Using VASP with MS2, we search for the pressure at which the mean nearest-neighbour distance of ZnF2 (rutile) equals 1.947 Å to within 0.004 Å. We are restricted here to a fixed set of settings, namely 0, 3, 6, 9 and 12 GPa.

The first run, at 0 GPa, gives 2.027 Å. The result is too high. Physics helps with the next choice here: pressure usually brings the atoms closer together. Following this, we move to 6 GPa, which gives 1.985 Å. A linear estimate from the last two runs points to about 11.4 GPa. The nearest setting we can use is 12 GPa, and it gives 1.950 Å. Since this falls within the tolerance, the search ends after three runs.

All runs described above are summarised in the next table, in the order in which they were made.

\begin{tabular}{lr}
\hline
pressure (GPa) & mean nearest-neighbour distance (Å) \\
\hline
0 & 2.027 \\
6 & 1.985 \\
12 & 1.950 \\
\hline
\end{tabular}